## Screening arsenic-doped crystals that contain phosphorus for a wanted change in volume per atom

The question is which of 11 arsenic-doped crystals that contain phosphorus has a change in volume per atom of 0.45 %, within 0.07 %. The change in volume per atom is calculated for one candidate at a time with r2SCAN in VASP 6.6.1. The table below lists the distance to the site's neighbours of each candidate, as known from earlier calculations.

```
candidate  crystal structure                      defect  mean distance to neighbours (Å)
BPO4                     I-4  As-doped, cell of 30 atoms                            1.688
LiPF6                    R-3  As-doped, cell of 32 atoms                            1.739
InP              zinc blende  As-doped, cell of 32 atoms                            2.549
Nb2PC               P6_3/mmc  As-doped, cell of 32 atoms                            2.631
Nb4CoP                P4/mcc  As-doped, cell of 24 atoms                            2.665
NiSi3P4                I-42m  As-doped, cell of 32 atoms                            2.360
Zn2PBr                  P3m1  As-doped, cell of 36 atoms                            2.372
AlGa2Sb2P               P3m1  As-doped, cell of 24 atoms                            2.478
TaPO5                   C2/c  As-doped, cell of 28 atoms                            1.682
LiMgP           half-Heusler  As-doped, cell of 48 atoms                            2.626
BP               zinc blende  As-doped, cell of 32 atoms                            2.044
```

Among arsenic-doped crystals that contain phosphorus, the earlier results show a trend: a larger distance to the site's neighbours mostly comes with a smaller change in volume per atom. This tells us where to look.

I started with As-doped BPO4, whose change in volume per atom comes out as 1.88 %. This is too high. Going to a larger distance to the site's neighbours leads to As-doped BP, at 2.044 Å, which gives 1.04 %. Fitting a straight line to the last two results suggests a distance to the site's neighbours of about 2.294 Å. Among the remaining candidates, As-doped NiSi3P4 (2.360 Å) is nearest, and it gives 0.79 %. Since the result is too high, I moved to a crystal with a larger distance to the site's neighbours, namely As-doped AlGa2Sb2P (2.478 Å), which gives −2.10 %. From a straight line through the two most recent results, the target should sit at a distance to the site's neighbours of about 2.374 Å. The best match left is As-doped Zn2PBr at 2.372 Å, giving 0.77 %. So the search stops here without a hit. From what we have computed and the rule we followed, the distance to the site's neighbours of the wanted crystal should lie between 2.372 Å and 2.478 Å. None of the remaining untried candidates lies there, and the nearest value we found was 0.77 %, for As-doped Zn2PBr.